**Selection of crystals that contain potassium with a given band gap**

This section looks for a band gap of 3.27 eV, to within 0.10 eV, among 9 crystals that contain potassium. The band gap of each candidate is computed separately with HSE06@PBE in GPAW. The crystal structures were relaxed beforehand with PBEsol.

Each candidate's mean atomic mass is known beforehand and is given here.

```json
[
  {"candidate": "K2Se3 (Pnma)", "mean atomic mass (u)": 63.0},
  {"candidate": "K2PdF4 (P4/mmm)", "mean atomic mass (u)": 37.2},
  {"candidate": "KN3 (P4/mmm)", "mean atomic mass (u)": 20.3},
  {"candidate": "RbKCd2F6 (P4/mmm)", "mean atomic mass (u)": 46.3},
  {"candidate": "KYS2 (R-3m)", "mean atomic mass (u)": 48.0},
  {"candidate": "RbK2TaO8 (I-4)", "mean atomic mass (u)": 39.4},
  {"candidate": "KHgSe (C2/m)", "mean atomic mass (u)": 106.2},
  {"candidate": "K2MgO2 (Immm)", "mean atomic mass (u)": 26.9},
  {"candidate": "CsKAgSbCl6 (P4/nmm)", "mean atomic mass (u)": 61.4}
]
```

Since earlier results for crystals that contain potassium mostly pair a higher mean atomic mass with a smaller band gap, the candidates are chosen accordingly. For the first candidate, CsKAgSbCl6, the band gap comes out as 2.13 eV. This lies below the target. With its lower mean atomic mass of 39.4 u, RbK2TaO8 is calculated next and gives 5.58 eV. From a straight line through the two latest results, the target corresponds to a mean atomic mass of roughly 54.1 u. Among the remaining crystals, KYS2 (48.0 u) is closest. Its result is 3.36 eV. The crystal matches the target value 3.27 eV within the tolerance, which ends the search.